**A search for a set electron affinity across films with (11-20) faces**

We calculate the electron affinity of 10 films with (11-20) faces one by one with PBEsol in VASP 6.6.1 until one lands within 0.1 eV of 4.5 eV. We already know the band gap of each candidate from earlier calculations, listed here.

| candidate | crystal structure | film | band gap (eV) |
|---|---|---|---|
| Cd3Se2S(11-20) | P-3m1 | 7.9 Å | 0.58 |
| Al2O3(11-20) | R3m | 7.5 Å | 3.20 |
| Al3Ga2As5(11-20) | R3m | 4.0 Å | 1.70 |
| GaIn2AsP2(11-20) | P3m1 | 8.2 Å | 1.15 |
| KMgAs(11-20) | P6_3mc | 8.9 Å | 0.65 |
| MnZnS2(11-20) | P3m1 | 7.7 Å | 0.47 |
| Al4InAs3P2(11-20) | R3m | 6.0 Å | 0.34 |
| Mg2Zn2SeS3(11-20) | P3m1 | 7.9 Å | 2.67 |
| InAgGe2O6(11-20) | R-3 | 5.2 Å | 0.86 |
| Al2GaInP4(11-20) | P3m1 | 5.9 Å | 1.11 |

Among films with (11-20) faces, those with a larger band gap mostly have a smaller electron affinity, according to earlier results. We use this to choose the next candidate. The first candidate is Mg2Zn2SeS3(11-20), with an electron affinity of 3.4 eV. That is too low, so the next candidate has a smaller band gap: Al3Ga2As5(11-20), at 1.70 eV. It gives 3.8 eV. Too low. The next choice is InAgGe2O6(11-20), with a smaller band gap of 0.86 eV, and it returns 4.8 eV. The linear estimate from the last two results points to a band gap near 1.11 eV. We take Al2GaInP4(11-20) (1.11 eV), the nearest of those left, and get 4.6 eV. This crystal fits the target of 4.5 eV, and the search stops here.